For SiO2 (rutile), the question is at which biaxial strain in the (001) plane the band gap reaches 6.80 eV, within 0.03 eV. Calculations with HSE06+D4 in the unnamed plane-wave code answer it one run at a time. Before these calculations, each structure was relaxed with another method, PBE. The calculations can only be carried out at a fixed set of settings, namely -2, -1, 0, +1 and +2 %.

The first run, at 0 %, gives 7.10 eV. Since the result lies above the target and one run says nothing about the trend, a second run follows at -1 %. The result is 7.27 eV. Drawing a straight line through the two most recent results points to about +1.8 %. We take the closest setting, +2 %, and get 6.80 eV. This result is within the tolerance, which brings the search to an end.